Which of 9 crystals that contain mercury has a longitudinal speed of sound of 2.84 km/s within 0.04 km/s? The longitudinal speed of sound is calculated with PET-OMat-S in UPET 0.3.1, one candidate at a time. The mean atomic mass of each candidate is already known:

| candidate | structure | mean atomic mass (u) |
|---|---|---|
| Zn2Cd3HgS6 | Cm | 71.75 |
| Ga2HgTe4 | I-4 | 121.49 |
| Hg5Te2S3 | R3m | 135.43 |
| CdHg6Te4Se3 | R3m | 147.38 |
| ZnCdHgSe3 | C222 | 102.55 |
| Zn7Hg2Te6S3 | Cm | 95.59 |
| Hg4Te2SeS | C2/m | 146.07 |
| Cd5HgSeS5 | P31m | 83.49 |
| Zn4Hg5Te6S3 | P1 | 118.12 |

Since earlier results for crystals that contain mercury show that a higher mean atomic mass mostly goes with a lower longitudinal speed of sound, the choice follows this trend.

For the first candidate, CdHg6Te4Se3, the longitudinal speed of sound is 2.75 km/s. This is too low, so a crystal with a lower mean atomic mass follows: Hg5Te2S3 (135.43 u), which gives 2.83 km/s. This is the crystal sought, and the search ends.